To find a minimum direct gap of 6.3 eV within 0.2 eV among 9 crystals of space group I-4, candidates are calculated one at a time with HSE06@PBE in GPAW 26.7.0. The calculations use structures previously relaxed with PBE. The known mean atomic mass of the candidates is as follows:

```
candidate,mean atomic mass (u)
Si9C,26.48
Zn2WMoO8,44.88
Al4As3PO16,25.82
SiO2,20.03
InAgW2O8,59.86
KGe2BiP4,64.65
NaGe2BiP4,62.64
BAsO4,24.95
MgZnCd2Te4,103.11
```

Earlier results for crystals of space group I-4 show that those with a higher mean atomic mass mostly have a smaller minimum direct gap, which guides the choice.

First, Zn2WMoO8 is calculated, giving 4.8 eV.

Since the result is too low, we turn to a lower mean atomic mass and take Al4As3PO16 (25.82 u). It gives 6.3 eV.

The search therefore ends here, with this crystal as the one sought.